Among 15 crystals that contain nitrogen, which one has a transverse speed of sound of 3.80 km/s to within 0.06 km/s? We calculate the transverse speed of sound with PET-OMat-S in UPET, taking one candidate at a time. As a starting point, earlier calculations supply the volume per atom of each candidate, summarised below.

| candidate | structure | volume per atom (Å³) |
|---|---|---|
| V8N5 | Cmmm | 10.1 |
| ZrSi4GeN8 | I-4 | 11.0 |
| AlWN2 | P3m1 | 11.2 |
| Al3Ga3AsN5 | Cm | 12.8 |
| HfWMo2N4 | P2/m | 10.5 |
| HfTaNbN3 | P2_1/m | 11.2 |
| W2P3N | Cm | 14.7 |
| CrAlMo4N6 | R3 | 9.6 |
| Ga6InN7 | R-3m | 10.2 |
| Hf3TiNb2N6 | P-3m1 | 11.2 |
| Y2Sc4GaN7 | R3m | 12.2 |
| Zr3Hf2MoN6 | Cm | 11.6 |
| ZrVN2 | P3m1 | 10.5 |
| Ti2NbN3 | P-3m1 | 10.1 |
| Al2In3BN6 | P31m | 12.3 |

For crystals that contain nitrogen, earlier results indicate that the transverse speed of sound is mostly lower where the volume per atom is larger. The choice of candidates follows this trend. Our first calculation is for V8N5, and the result is 4.38 km/s. The result lies above the target, and we therefore turn to a crystal with a larger volume per atom: Zr3Hf2MoN6, whose volume per atom is 11.6 Å³. It gives 3.78 km/s. This time the target is met. Zr3Hf2MoN6 gives 3.78 km/s, found after two runs.